The question here is which pressure gives Ta2O5 (I4/mmm) a band gap of 3.57 eV, within 0.01 eV. I calculated it with HSE06@PBE in GPAW. Before these calculations, the structures had been relaxed with PBEsol. Runs are possible at 0, 2.5, 5 and 10 GPa and at no other settings.

First run: 0 GPa, result 3.48 eV. The next run uses 5 GPa and gives 3.57 eV. I chose it because the first run, made at the extreme setting, gave a result that was too low, so only settings on one side were left. The target of 3.57 eV is met within the tolerance, and the search stops.